## Which of the crystals of space group Pmm2 has the wanted minimum direct gap?

Out of 8 crystals of space group Pmm2, we wanted the one whose minimum direct gap is 3.608 eV, give or take 0.100 eV. Each candidate was calculated in turn with rSCAN, using GPAW 26.7.0. Before these calculations, the structures were relaxed with PBE, which is a different method from the one used for the values here.

The table below gives the mean atomic mass of each candidate, which was known in advance.

```json
[
  {"candidate": "Ba2ZrTiO6", "mean atomic mass (u)": 51.0},
  {"candidate": "HgPbTeSe", "mean atomic mass (u)": 153.6},
  {"candidate": "AlGaSbAs", "mean atomic mass (u)": 73.3},
  {"candidate": "LiTi2BiO6", "mean atomic mass (u)": 40.8},
  {"candidate": "AlGaSbP", "mean atomic mass (u)": 62.4},
  {"candidate": "GaInAsP", "mean atomic mass (u)": 72.6},
  {"candidate": "Ca2ZrTiO6", "mean atomic mass (u)": 31.5},
  {"candidate": "ZnHgTeSe", "mean atomic mass (u)": 118.1}
]
```

Among crystals of space group Pmm2, a higher mean atomic mass has mostly gone with a smaller minimum direct gap in earlier results. I used that to guide the choice.

1. Starting with GaInAsP, the calculated minimum direct gap is 0.477 eV.
2. This is less than the target, which points toward a lower mean atomic mass. Ca2ZrTiO6, with 31.5 u, gives 3.614 eV.

That is close enough to 3.608 eV, so the search stops with this crystal.